Using PBE in GPAW, we calculate the band gap of 11 crystals of space group Immm that contain oxygen one by one until a value of 1.94 eV, within 0.09 eV, is found.

For each candidate, the formation energy from earlier calculations is given in the table below.

| candidate | formation energy (eV/atom) |
|---|---|
| Ba2PdO3 | -1.9204 |
| Na2CuO2 | -1.0285 |
| Si2GeSnO8 | -1.9814 |
| PdPb2O3 | -0.7272 |
| Mg4CdO5 | -2.2902 |
| GeSnO4 | -1.5794 |
| TaNbAl2O8 | -2.7927 |
| Mg2CuO3 | -1.8848 |
| Sr2CuO3 | -2.0520 |
| Sr2PdO3 | -2.0221 |
| Na2NiO2 | -1.1754 |

For crystals of space group Immm that contain oxygen, earlier results indicate that the band gap is mostly smaller when the formation energy is higher. The search makes use of this. A first calculation for Ba2PdO3 yields 0.00 eV. The result lies below the target. Moving to a lower formation energy, we calculate Mg4CdO5 (formation energy -2.2902 eV/atom) and find 2.22 eV. A straight line through the last two results puts the target at a formation energy of about -2.2436 eV/atom. Of the crystals left, Sr2CuO3 comes nearest, with -2.0520 eV/atom, and gives 0.00 eV. The search ends here without a match for the target of 1.94 eV. The results obtained so far, read alongside the guiding rule, indicate that the wanted crystal should have a formation energy between -2.2902 eV/atom and -2.0520 eV/atom. No candidate that remains untried has a formation energy in this interval. Of the crystals computed, Mg4CdO5 came closest, with a value of 2.22 eV.